Using CP2K 2026.2 with PBE, several runs were made to find the strain along [0001] under uniaxial stress at which Mg8SeS7 (P3m1) has a band gap of 2.66 eV, allowing a difference of 0.01 eV. The crystal structures used here had been relaxed beforehand with a different method, PBEsol. Only a fixed set of settings is available for the runs, namely -1, -0.5, 0 and +0.5 %.

The value at -1 %, the first setting tried, is 2.69 eV.

Since the first result was too high and it came from the setting at the very end of the range, the search had to move in the only direction left. This led to -0.5 %, which gave 2.66 eV.

This result is close enough to the target of 2.66 eV, and the search stops after two runs.